**Biaxial strain in the (001) plane as a means of setting the volume per atom of Au4S3O3 (C2)**

At what biaxial strain in the (001) plane does the volume per atom of Au4S3O3 (C2) reach 16.430 Å³, within 0.030 Å³? We answer this with LDA calculations in VASP. Runs are limited to 0, +1, +2 and +3 %, and no intermediate settings are available.

We begin at +2 %, which gives 16.614 Å³. So far the value is too high. It is known that stretching a crystal usually gives it more volume. The search therefore moves to +1 %, which gives 16.425 Å³.

The target value is thus reached within the tolerance, and the search ends at this point. From an interpolation between the runs, exactly 16.430 Å³ would lie near +1.03 %.